At which pressure does the density of states near the Fermi level of TaSbAs2Cl2 (P3m1) reach 0.765 states/eV per atom, within 0.004 states/eV per atom? Runs with PBE+D3(BJ) in VASP 6.6.1 answer this. Only the settings 0, 2, 4 and 8 GPa are available for calculation, and no values in between can be run.

At 0 GPa, the first calculation gives 0.777 states/eV per atom.

The opening run, at the extreme setting, gave a value above the target. That leaves settings on a single side, and 2 GPa came next, with a result of 0.765 states/eV per atom. That result is within the tolerance, and the search stops after two runs.